The task is to find the pressure at which Ba2HfTiO6 (P4mm) has a density of 7.453 g/cm³, within 0.040 g/cm³. Calculations with MACE-MPA-0 in MACE provide the answer. For this task, you pick your runs from 0, 5, 10 and 20 GPa and from nothing else.

At 0 GPa, the first calculation yields 6.995 g/cm³.

The current value is too low. From physics we know that pressure raises the density, so 5 GPa is the sensible next choice. It yields 7.234 g/cm³.

A straight line through the last two runs reaches the target at about 9.6 GPa. The nearest available setting is 10 GPa, which gives 7.445 g/cm³.

With this result the search is complete.